We need the biaxial strain in the (0001) plane that brings the strain normal to the plane of AlGaIn2P4 (R3m) to -0.46 %, within 0.09 %. Runs are made with PBEsol in VASP. Results can be obtained only for -1.6, -0.8, +0.8 and +1.6 %.

The first run is at -1.6 %. It gives 0.91 %. Current result: too high. From physics, a crystal that is stretched in a plane usually gets thinner across it. So the search moves to +0.8 %. Result: -0.44 %. That meets the target of -0.46 % within the tolerance. No further runs are needed.